### Searching among crystals with the rock-salt structure for a crystal with a given transverse speed of sound

Question: which of these 9 crystals with the rock-salt structure reaches a transverse speed of sound of 2.791 km/s, within 0.090 km/s? I answer it by calculating candidates one by one with MS2 in GPAW.

From earlier calculations, the candidates have the following mean nearest-neighbour distances.

```
candidate	mean nearest-neighbour distance (Å)
CeS	2.82
PbS	2.97
LaS	2.93
TaC	2.22
ZnO	2.14
AgCl	2.77
NbC	2.23
PbSe	3.06
PbTe	3.22
```

I choose using a trend from earlier results for crystals with the rock-salt structure: where the mean nearest-neighbour distance is larger, the transverse speed of sound is mostly lower. I begin with TaC and get a transverse speed of sound of 3.982 km/s. The value is too high, so the next candidate is CeS, with a larger mean nearest-neighbour distance of 2.82 Å. It yields 2.835 km/s. That matches the target of 2.791 km/s within the tolerance, so I stop here.